For PbHClO (Pnma), the mean nearest-neighbour distance is to reach 1.7337 Å, within 0.0020 Å. The shear strain between [001] and [010] needed for this is found with rev-vdW-DF2 calculations in VASP. The calculations cover only the settings 0, +2.25, +4.5 and +6.75 %.

Starting at 0 %, the value is 1.7533 Å. Too high a result at the end of the range leaves only one direction open. The first run gave such a result. The next run therefore uses +4.5 %. It yields 1.7266 Å.

By a linear estimate from the last two runs, the target lies at about +3.3 %. The next run is at +2.25 %, the closest setting. It gives 1.7390 Å. The search ends without a match. +2.25 % and +4.5 % are adjacent settings, and their results bracket 1.7337 Å. Neither is close enough. +2.25 % comes closest, at 1.7390 Å. Between the two, a straight line crosses 1.7337 Å at about +3.2 %.